The biaxial strain in the (110) plane is varied until the in-plane stress of LiCl (rock salt) equals 1.427 GPa to within 0.200 GPa. Each run is a calculation with r2SCAN in VASP 6.6.1. The set of admissible settings is restricted to -2, -1, +1 and +2 %.

At +1 %, the starting point, the calculation returns 0.755 GPa.

With the value too low, the relation that more stretching needs more tensile stress determines the side on which to continue. The run at +2 % returns 1.459 GPa.

The deviation from 1.427 GPa is within the tolerance. The search is therefore complete after two runs.

By interpolation between the runs, exactly 1.427 GPa corresponds to a setting of approximately +1.95 %.